Among 9 films that contain vanadium, I looked for one with a net spin moment per atom of 0.25 μB within 0.01 μB, calculating the net spin moment per atom with PBEsol in SIESTA for one candidate at a time.

Table 1 lists the density of states near the Fermi level of each candidate, taken from earlier calculations.

| candidate | crystal structure | film | DOS within 0.2 eV of the Fermi level (states/eV per atom) |
|---|---|---|---|
| CaVO3(100) | – | 8 Å, O at the surface | 0.28 |
| Hf2V2SeO7(010) | – | 13 Å, Se at the surface | 0.56 |
| VFe(110) | CsCl type | 16.1 Å | 1.12 |
| TiVSi4(110) | F222 | 6.0 Å | 0.60 |
| HfVO4(010) | Cmmm | 6.6 Å | 0.30 |
| V2Te2S(11-20) | P-6m2 | 7.5 Å | 0.52 |
| Hf2V2SO7(010) | – | 13 Å, S at the surface | 0.53 |
| Nb3V2N5(11-20) | – | 7 Å, V at the surface | 0.40 |
| VSi2(0001) | – | 8 Å, V at the surface | 0.66 |

Earlier results for films that contain vanadium show that those with a higher density of states near the Fermi level mostly have a larger net spin moment per atom. I used this trend to guide the choice of candidates.

I started the search with CaVO3(100), whose net spin moment per atom came out as 0.15 μB. This is too low, so I turned to a crystal with a higher density of states near the Fermi level: VSi2(0001), whose density of states near the Fermi level is 0.66 states/eV per atom. It gave 0.21 μB. With the result too low, I selected VFe(110), which has a higher density of states near the Fermi level of 1.12 states/eV per atom. It yielded 0.25 μB. With 0.25 μB, VFe(110) lies within the tolerance of the target. The search took three runs.